Target: a Young's modulus of 95.9 GPa, within 2.0 GPa. Candidates: 9 crystals of space group Pm-3m that contain germanium. Method: PET-MAD-S 1.6 in UPET 0.3.1, one calculation at a time.

We start from known values. Earlier calculations give the following mean nearest-neighbour distance for the candidates:

```
candidate  mean nearest-neighbour distance (Å)
Ge4Te3S                                   2.93
Ge3SnTe4                                  3.04
Ti3AlGe                                   2.52
Mg8SiGe3                                  2.75
Mg8Si3Ge                                  2.74
Ba3GeSe4                                  3.23
Ge4TeS3                                   2.80
GePb3Se4                                  3.04
Ge                                        2.67
```

The choice rests on earlier results for crystals of space group Pm-3m that contain germanium. In these, the Young's modulus mostly falls as the mean nearest-neighbour distance rises.

The first candidate is Ba3GeSe4. Its Young's modulus comes out at 61.0 GPa. Too low. Next comes a crystal with a smaller mean nearest-neighbour distance, Mg8SiGe3 (2.75 Å). Result: 109.8 GPa. A straight line through the last two results puts the target at a mean nearest-neighbour distance of about 2.89 Å. Of the candidates left, Ge4Te3S comes nearest, at 2.93 Å. It gives 94.3 GPa. This crystal matches the target 95.9 GPa. The search stops after three runs.